A target formation energy among crystals that contain tantalum

The task is to find a crystal with a formation energy of −0.414 eV/atom, within 0.100 eV/atom, among 10 crystals that contain tantalum. Each candidate is calculated separately with RPBE in VASP. The table below lists the volume per atom of each candidate, as known from earlier calculations.

| candidate | structure | volume per atom (Å³) |
|---|---|---|
| TaGaC2 | P6_3mc | 13.9 |
| Ta3NbN4 | C2 | 11.1 |
| TaNbP2 | P-6 | 18.6 |
| Ba2TaAlO6 | Fm-3m | 13.4 |
| TaVC | P3m1 | 12.7 |
| TaVN2 | P-6 | 10.8 |
| LaTaO4 | P-4m2 | 13.1 |
| Ti2TaAl5 | P4/mmm | 16.5 |
| ScTaO4 | P-4m2 | 11.2 |
| TaCo2Ag | Heusler | 14.0 |

Among crystals that contain tantalum, a larger volume per atom has mostly gone with a higher formation energy in earlier results. The search uses this to choose among the candidates.

For ScTaO4, the first candidate, the calculation yields −2.847 eV/atom. The result falls short of the target. We therefore turn to Ti2TaAl5, whose volume per atom of 16.5 Å³ is larger. Its value is −0.349 eV/atom. This value is close enough to the target of −0.414 eV/atom. The search among the crystals ends here.